Using r2SCAN+D3(BJ) in VASP, we search for the biaxial strain in the (0001) plane at which the density of NbW3Se6S2 (P3m1) equals 7.65 g/cm³ to within 0.02 g/cm³. We should keep in mind that runs are possible only at 0, +1.2, +2.4 and +3.6 %.

The search opens with a run at 0 %, which gives 8.12 g/cm³. To correct a value that is too high, we use the fact that stretching a crystal usually lowers its density. It points to +1.2 % as the next setting, for which we find 7.96 g/cm³. Fitting a straight line to the last two points, we expect the target at about +3.5 %, so the next run is at +3.6 %, the nearest available setting. It yields 7.65 g/cm³. Since this is within the tolerance of the target, the search ends at this point.